Here the question is which of 10 crystals that contain gold reaches an effective electron mass of 0.36 mₑ within 0.02 mₑ, answered by calculating one candidate at a time with HSE06 in the unnamed code.

Each candidate's band gap has been obtained in earlier calculations. The values are summarised in the following table.

```
candidate    structure  band gap (eV)
ScAuO2            R-3m            3.0
ZnAu2SnSe3S         Cm            0.5
Zn2AlAuTe4       I-42m            1.6
AlGa2Au3O6        C2/m            1.4
Au3N         ReO3 type            1.2
Ca2AuBrO2         R-3m            4.1
InAuS2           I-42d            0.4
GaInAu2S4          I-4            0.7
CdAgAuSiS4         I-4            1.7
Ga3AuAs2Se2      P-4m2            0.4
```

The choice of candidates was guided by earlier results for crystals that contain gold, in which those with a larger band gap mostly show a larger effective electron mass.

1. For Zn2AlAuTe4, the first candidate, the result is 0.11 mₑ.
2. Since the value is below the target, the next choice is Ca2AuBrO2, whose band gap is larger at 4.1 eV. The result is 0.53 mₑ.
3. Next, ScAuO2 is chosen, since its band gap of 3.0 eV lies nearest to 3.1 eV, where a straight line through the last two results meets the target. It gives 0.37 mₑ.

The search thus ends with this crystal, which meets the target within the tolerance.